Ge2CO2 (I-4m2): adjusting number of layers to obtain a required electron affinity

The aim is to find the number of layers at which Ge2CO2 (I-4m2) attains an electron affinity of 5.566 eV (tolerance 0.010 eV). Calculations with HSE06@PBE in GPAW are used to answer this. The geometries were not optimised in these runs but taken from relaxations performed with PBE+D3(BJ). The admissible settings are limited to 1, 2, 3 and 5 layers.

The run at 5 layers returns 5.663 eV. An extreme setting was used for the first run, and the resulting value exceeded the target. The remaining settings all lie on one side of it. Of these, 3 layers came next and gave 5.617 eV. The change was in the right direction but insufficient. Continuing to 2 layers yields 5.562 eV. With this result inside the tolerance, the search stops.